**The strain normal to the plane of Ti2Co2NiSi4 (P3m1) as a function of biaxial strain in the (11-20) plane**

I now ask what biaxial strain in the (11-20) plane brings the strain normal to the plane of Ti2Co2NiSi4 (P3m1) to -1.552 %, allowing a tolerance of 0.200 %. To find out, I carried out a series of PBEsol calculations in VASP 6.6.1. The available data are limited to the settings -1.5, -0.75, +0.75 and +1.5 %.

The run at -0.75 %, with which I began, gives 0.794 %.

It is known that a crystal that is stretched in a plane usually gets thinner across it. With the current value too high, this points me towards +1.5 %, where the result is -1.478 %.

With this result inside the tolerance, no further runs are needed. The search took two runs.